On the biaxial strain in the (0001) plane required for a given mean nearest-neighbour distance of Fe2Ni (P-3m1)

The question is at which biaxial strain in the (0001) plane the mean nearest-neighbour distance of Fe2Ni (P-3m1) reaches 2.379 Å, within 0.004 Å. I approached it with PBE calculations in VASP 6.6.1. Please keep in mind that only -3.6, -2.4, -1.2 and 0 % can be computed. Intermediate settings are not accessible.

At 0 %, the calculation gives 2.453 Å. Because stretching a crystal usually moves its atoms apart, and the current value is too high, the appropriate next step is −1.2 %. The run there gives 2.431 Å.

Linearly, the target would be reached at about −4.0 %. The nearest setting available is −3.6 %, and it yields 2.381 Å. This agrees with 2.379 Å within the tolerance, so no further runs are needed.

For completeness, the runs are listed here in the order in which they were done.

```
strain (%)  mean nearest-neighbour distance (Å)
0                                         2.453
−1.2                                      2.431
−3.6                                      2.381
```